A crystal with a chosen longitudinal speed of sound from among crystals that contain strontium

We search 13 crystals that contain strontium for one with a longitudinal speed of sound of 5.97 km/s (to within 0.10 km/s), calculating candidates one by one with MACE-MPA-0 in MACE 0.3.16.

Earlier calculations give the mean nearest-neighbour distance of each candidate, listed below.

```
candidate	structure	mean nearest-neighbour distance (Å)
Sr2ZrTiO6	Amm2	2.115
SrMnSi2	I4/mmm	2.623
BaSrTiSnO6	F-43m	2.168
Sr2Hf3PbO9	P4/mmm	2.238
BaSrHfTiO6	Pmmm	2.182
Sr3PN	Pm-3m	2.749
SrSc2HfO6	Pmc2_1	2.117
SrNbRu2Si2	P4mm	2.589
Sr3Pt2O7	C2/m	2.147
Sr3Al2O6	I4/mmm	2.052
SrAl2PbO6	P4/mmm	2.071
BaSr5O6	P-62m	2.570
Ba2SrBiP	P4/mmm	3.221
```

We are guided by a trend from earlier results for crystals that contain strontium: a larger mean nearest-neighbour distance mostly comes with a lower longitudinal speed of sound.

The first result, for BaSrHfTiO6, is 6.65 km/s.

The value is above the target. The next candidate should have a larger mean nearest-neighbour distance. Sr2Hf3PbO9 has 2.238 Å, and it gives 5.94 km/s.

The search ends here, since this crystal is the one that matches 5.97 km/s.